Locating the biaxial strain in the (100) plane at which Al2Ga2SnO8 (C2/m) reaches a target mean nearest-neighbour distance

At which biaxial strain in the (100) plane does the mean nearest-neighbour distance of Al2Ga2SnO8 (C2/m) reach 1.8386 Å, within 0.0010 Å? This is answered with PBEsol calculations in the unnamed code. Runs are available only at -1, 0, +1 and +2 %.

The search begins at 0 %, with a result of 1.8451 Å.

The value is too high. Since stretching a crystal usually moves its atoms apart, the next setting is -1 %, which gives 1.8381 Å.

This meets the target of 1.8386 Å within tolerance, so no further runs are needed.

The interpolated setting for exactly 1.8386 Å is about -0.93 %.